## Finding a target band gap among crystals that contain germanium

Calculations with RPBE in PySCF, done one candidate at a time, were used to find which of 13 crystals that contain germanium has a band gap of 0.463 eV, within 0.070 eV. The input structures are PBEsol-relaxed. The table lists the candidates and their mean atomic mass, which is known in advance.

<table>
<tr><th>candidate</th><th>structure</th><th>mean atomic mass (u)</th></tr>
<tr><td>GeO2</td><td>P6_322</td><td>35</td></tr>
<tr><td>Si10GeC</td><td>Cm</td><td>30</td></tr>
<tr><td>SiGe5</td><td>P3m1</td><td>65</td></tr>
<tr><td>GeSnO4</td><td>Cmmm</td><td>43</td></tr>
<tr><td>Si3Ge5</td><td>Pm</td><td>56</td></tr>
<tr><td>Pd6SiGe2</td><td>P-6</td><td>90</td></tr>
<tr><td>SiGe</td><td>Pmma</td><td>50</td></tr>
<tr><td>SiGe4Sn3</td><td>P-43m</td><td>84</td></tr>
<tr><td>PdPtSiGe</td><td>P2_1/m</td><td>101</td></tr>
<tr><td>GeS</td><td>R3m</td><td>52</td></tr>
<tr><td>ZrTiGe2O6</td><td>P4mm</td><td>38</td></tr>
<tr><td>Si5Ge</td><td>C2/m</td><td>36</td></tr>
<tr><td>Ge5C3</td><td>Pm</td><td>50</td></tr>
</table>

The choice is guided by earlier results for crystals that contain germanium, where a higher mean atomic mass mostly came with a smaller band gap.

SiGe4Sn3 first: 0.000 eV. Too low, so next a crystal with a lower mean atomic mass: SiGe5 (65 u), which gives 0.321 eV. A straight line through the last two results puts the target at a mean atomic mass of about 57 u. The closest remaining candidate is Si3Ge5 (56 u), which gives 0.291 eV. Contrary to the rule of thumb, Si3Ge5 lands further from the target, so more than mean atomic mass matters. Since the value is too low, a lower mean atomic mass is needed. GeS, with 52 u, gives 0.283 eV. GeS breaks the expected trend, which shows that mean atomic mass does not account for everything. Since the value is too low, a lower mean atomic mass is needed. SiGe, with 50 u, gives 0.494 eV. This crystal meets the target within the tolerance. Total: five runs.